# La2AlRuO6 (P4/mmm): finding the pressure that gives a wanted density

The aim here is to find the pressure at which La2AlRuO6 (P4/mmm) has a density of 7.235 g/cm³, to within 0.030 g/cm³. The runs were done with PBE in VASP 6.6.1. Calculations are available only at the following settings: 0, 5, 10 and 20 GPa.

Starting from 20 GPa, the first result is 7.700 g/cm³. The value so far is too high. Since pressure raises the density, the next setting to try is 5 GPa, which gives 7.240 g/cm³. The search is finished: the result lies within the tolerance, reached in two runs.